# A search among crystals that contain phosphorus for a chosen minimum direct gap

My question here is which of 10 crystals that contain phosphorus reaches a minimum direct gap of 3.9 eV, with a tolerance of 0.1 eV. I answered it by calculating candidates one after another with r2SCAN in the unnamed plane-wave code. For each candidate I already have the formation energy from previous calculations, which the following table lists.

| candidate | structure | formation energy (eV/atom) |
|---|---|---|
| Al3InAsP3 | Pmm2 | -0.614 |
| AlIn2BP4 | Cm | -0.222 |
| AlGa5As2P4 | P3m1 | -0.347 |
| Al6SbAs3P2 | Cm | -0.578 |
| SiSnPb2P4 | I-4 | 0.017 |
| NaZnP | P4/nmm | -0.529 |
| PtP2 | Pa-3 | -0.795 |
| Al6PN5 | P31m | -1.350 |
| Ga3B2P5 | R3m | -0.268 |
| BiPSe4 | Cmcm | -0.132 |

My choice is guided by earlier results for crystals that contain phosphorus, in which those with a higher formation energy mostly show a smaller minimum direct gap. I began with Ga3B2P5, for which the minimum direct gap comes out as 0.9 eV. This is too low, so I turned to a crystal with a lower formation energy: Al6PN5, whose formation energy is -1.350 eV/atom. It gives 3.9 eV. With this, I have found the crystal sought. The search took two runs.